Objective: identify which of 8 crystals that contain copper has a band gap of 1.65 eV, within 0.06 eV. The band gap is calculated for one candidate at a time with WC in Elk 10.4.9. The geometries are those obtained from an earlier relaxation with HSE06. Candidates and their known mean atomic mass:

```
candidate           mean atomic mass (u)
CuScO2 (R-3m)                      35.12
Al2CuAuS4 (I-4)                    55.34
CdCu2SiTe4 (Ama2)                  97.25
AlCuS2 (I-42d)                     38.66
CuInS2 (I-42d)                     60.62
GaInCu2S4 (I-4)                    54.98
CdCu2SiTe4 (I-42m)                 97.25
GaCuS2 (I-42d)                     49.35
```

Among crystals that contain copper, a higher mean atomic mass has mostly gone with a smaller band gap in earlier results. The next candidate is chosen on this basis.

The search begins with CdCu2SiTe4 (Ama2), which gives 0.22 eV.

To raise the result, GaInCu2S4 is chosen, whose mean atomic mass is lower (54.98 u). Its value is 0.35 eV.

The value is too low. CuScO2, with its lower mean atomic mass of 35.12 u, is calculated next and yields 2.22 eV.

The two most recent results, on a straight line, reach the target at a mean atomic mass of approximately 41.17 u. Calculated next: AlCuS2 (38.66 u), with 1.65 eV.

The value lies within the tolerance around the target of 1.65 eV, so this crystal is the one sought.